At what share of In replaced by Ga does InTe (single layer) reach a lattice parameter b of 7.0859 Å, within 0.0200 Å? I worked it out with r2SCAN calculations in the unnamed plane-wave code. Runs are only possible at 0, 25, 50, 75 and 100 %, so I'll stick to those.

First I tried 25 %. That gives 7.4069 Å.
The value is above the target, and with a single point I can't tell the direction, so I tried 75 % next, which gives 7.1922 Å.
The straight line through the last two results hits the target around 100 %. The closest setting is 100 %, and that gives 7.0785 Å.
Since this is within the tolerance, I ended the search here.

The table below lists all of these runs in the order I ran them.

```
share replaced (%)   b (Å)
25                  7.4069
75                  7.1922
100                 7.0785
```